Calculations with PBE in the unnamed plane-wave code are used to find the pressure at which the shortest interatomic distance of GaN (P-6m2) is 2.175 Å, within 0.001 Å. Calculations can be carried out only at -2, 0, 0.3, 0.7, 1.5 and 3 GPa.

The first run, at 0 GPa, gives 2.182 Å. The current value is too high. It is known that pressure usually brings the atoms closer together. The search therefore moves to 0.7 GPa, which yields 2.179 Å. The straight line through the two most recent results meets the target at roughly 1.63 GPa. At 1.5 GPa, the nearest setting that can be used, the calculation gives 2.176 Å. The result is within the tolerance, so the search is complete after three runs.